We search 12 crystals that contain aluminium for one with a band gap of 2.257 eV, within 0.100 eV. Each candidate is calculated in turn with PBEsol+D3 in GPAW.

For each candidate the formation energy is already known from earlier calculations:

```
candidate          formation energy (eV/atom)
Al3InO6 (R3)                          -2.7292
Al3AsP2 (P3m1)                        -0.5185
Al2SeS (P-3m1)                        -0.7826
MgAlGaSe4 (I-4)                       -0.8699
AlGaSbAs (R3m)                        -0.2259
AlGaCl6 (C2)                          -1.4696
AlInO3 (R3c)                          -2.3785
AlIn2Sb2P (I-4m2)                     -0.1114
AlO (I4/mmm)                          -2.3557
Al3AsP2 (Cm)                          -0.5161
AlGa2P3 (Cc)                          -0.4438
Al2Ga4As5P (P1)                       -0.3525
```

The choice is guided by a trend seen in earlier results for crystals that contain aluminium: a higher formation energy mostly means a smaller band gap.

1. For AlIn2Sb2P, the first candidate, the band gap is 0.329 eV.
2. We need a higher value, so we choose AlGaCl6 with its lower formation energy of -1.4696 eV/atom. It gives 3.611 eV.
3. A straight line through the last two results puts the target at a formation energy of about -0.9093 eV/atom. Of the crystals left, MgAlGaSe4 comes nearest, at -0.8699 eV/atom, and gives 2.223 eV.

The search ends here, since this crystal is the one sought.